This record follows a search through 16 crystals that contain antimony for a bulk modulus of 45.9 GPa, within 3.0 GPa. Each candidate is calculated in turn with PET-OMAD-S, using UPET 0.3.1.

Earlier calculations provide the volume per atom for all candidates. They are collected here.

```
candidate       structure  volume per atom (Å³)
K3Cu3Sb2             R-3m                  27.0
AlGa3SbAs3             Cm                  24.2
Al2Ga2InSb5            Cm                  29.9
Ta3Sb               Pm-3n                  18.0
Ge3SnSb4            P-3m1                  24.9
Al3Ga3Sb2As2P2         Pm                  23.8
In7Sb3As3P           Imm2                  30.4
YScPt2Sb2           P-4m2                  22.1
Al4Sb2AsP              Cm                  25.1
Al2GaIn2SbAs4          Cm                  26.1
Al2In2Sb3P           P3m1                  29.4
Mg6Bi3Sb               Cm                  27.1
Ga2SbAs              P3m1                  25.6
ZnSnSbP                Cc                  26.1
Ga5SbAs4            I-4m2                  23.8
AlIn4Sb2As3           R3m                  29.6
```

Earlier results for crystals that contain antimony show that those with a larger volume per atom mostly have a lower bulk modulus. This guides the choice of the next candidate. The first candidate is Ta3Sb, whose bulk modulus comes out at 187.8 GPa. The result lies above the target, so the search moves to a larger volume per atom. Al2Ga2InSb5, at 29.9 Å³, gives 47.9 GPa. The result for Al2Ga2InSb5 is 47.9 GPa, which meets the target of 45.9 GPa after two runs.